This entry records a search among 10 crystals of space group P4/mmm that contain bismuth for one with a formation energy of -0.43 eV/atom, within 0.08 eV/atom. Candidates are calculated one after another with r2SCAN, using VASP.

Each candidate's volume per atom is already known from earlier work and is given in the table below.

```
candidate   volume per atom (Å³)
KRu2BiO6                   12.08
NaBi                       28.21
Ba2ScBiO6                  14.95
K2TaBiO6                   13.64
BiSb                       32.14
LiBi                       23.64
Ca2TaBiO6                  14.96
Sr2AlBiO6                  12.93
LaGaBi2Br3                 34.25
Sr6GaBiO2                  27.13
```

Earlier results for crystals of space group P4/mmm that contain bismuth show that those with a larger volume per atom mostly have a higher formation energy, which guides the choice of candidate.

Starting with K2TaBiO6, the result is -2.08 eV/atom. The result falls short of the target, so a crystal with a larger volume per atom is needed. NaBi, with 28.21 Å³, gives -0.38 eV/atom. This crystal is therefore the one that was looked for, and no further candidates need checking.